Among 15 crystals that contain tantalum, a crystal with a formation energy of -0.566 eV/atom, within 0.050 eV/atom, is sought. Candidates are calculated one after the other with optB86b-vdW in VASP 6.6.1. Below, the candidates are listed together with their mean nearest-neighbour distance, known from earlier calculations.

| candidate | structure | mean nearest-neighbour distance (Å) |
|---|---|---|
| TaN | WC type | 2.2298 |
| TiTa2N3 | Amm2 | 2.1953 |
| TaWMoN3 | P3m1 | 2.1889 |
| TaWMoP3 | P3m1 | 2.4722 |
| TaVC | P3m1 | 2.0926 |
| Ta3W5 | Im-3m | 2.7797 |
| ZrTaW | Imma | 2.8586 |
| TaN | wurtzite | 1.9737 |
| Ta2VN3 | Amm2 | 2.1667 |
| Ta3CN2 | Amm2 | 2.0969 |
| TaWMoAs3 | P3m1 | 2.5691 |
| TaGe | rock salt | 2.6239 |
| Ta2S5 | Cmmm | 2.3842 |
| Ti3TaSi8 | C222 | 2.5393 |
| TaCrC2 | P4/mmm | 2.1622 |

Among crystals that contain tantalum, a larger mean nearest-neighbour distance has mostly been found together with a higher formation energy in earlier results. The choice of the next candidate is guided by this.

A first calculation was made for Ta3CN2, giving -1.028 eV/atom. The value is too low. The search moves to a larger mean nearest-neighbour distance. For Ta2S5, with 2.3842 Å, the result is -0.751 eV/atom. A straight line through the last two results puts the target at a mean nearest-neighbour distance of about 2.5761 Å. Of the remaining candidates, TaWMoAs3 comes nearest (2.5691 Å), and it gave -0.189 eV/atom. A linear estimate from the last two results places the target near a mean nearest-neighbour distance of 2.4451 Å. The closest remaining candidate is TaWMoP3, at 2.4722 Å, for which -0.668 eV/atom was obtained. From a straight line through the last two points, the target is expected at a mean nearest-neighbour distance of about 2.4928 Å. The run was made for Ti3TaSi8, whose mean nearest-neighbour distance of 2.5393 Å is closest, giving -0.546 eV/atom. This is the crystal that was looked for, and no further candidates are examined. In total, five runs were required.